## A crystal with the target electron affinity among films with (11-20) faces

Which of these 13 films with (11-20) faces has an electron affinity of 3.48 eV, within 0.10 eV? I answered this with PBE calculations in GPAW, one candidate after another. The geometries come from an earlier relaxation with PBEsol.

For reference, here is the band gap of every candidate from earlier calculations.

| candidate | crystal structure | film | band gap (eV) |
|---|---|---|---|
| GaInSbN(11-20) | P3m1 | 3.9 Å | 1.51 |
| GaTlAsP(11-20) | P3m1 | 6.1 Å | 0.49 |
| Si(11-20) | P6_3/mmc | 9.6 Å, H-capped | 1.33 |
| NaBiSe2(11-20) | R3m | 7.4 Å | 1.51 |
| GaBSbN(11-20) | P3m1 | 3.4 Å | 1.51 |
| Si3Ge(11-20) | P3m1 | 3.9 Å, H-capped | 3.04 |
| Ge2TeS(11-20) | R3m | 4.0 Å | 0.96 |
| NaLiCl2(11-20) | R-3m | 11.3 Å | 4.76 |
| BaHfS3(11-20) | P3m1 | 6.7 Å | 2.06 |
| Al3GaO6(11-20) | R-3 | 9.7 Å | 3.18 |
| Zn2PI(11-20) | R3m | 8.1 Å | 1.99 |
| AlGa2SbP2(11-20) | P3m1 | 8.0 Å | 0.91 |
| BaPbS2(11-20) | R-3m | 4.3 Å | 2.57 |

In earlier results for films with (11-20) faces, the band gap and the electron affinity mostly move in opposite directions, with a larger band gap usually meaning a smaller electron affinity. This guides my choice.

My first calculation is for GaTlAsP(11-20). The result is 4.65 eV. Too high, so I move to a larger band gap and pick BaHfS3(11-20) (2.06 eV). The result is 3.35 eV. Going by a straight line through the last two results, the target lies near a band gap of 1.90 eV. The closest remaining candidate is Zn2PI(11-20), at 1.99 eV, which gives 3.45 eV. So this is the one, found after three runs.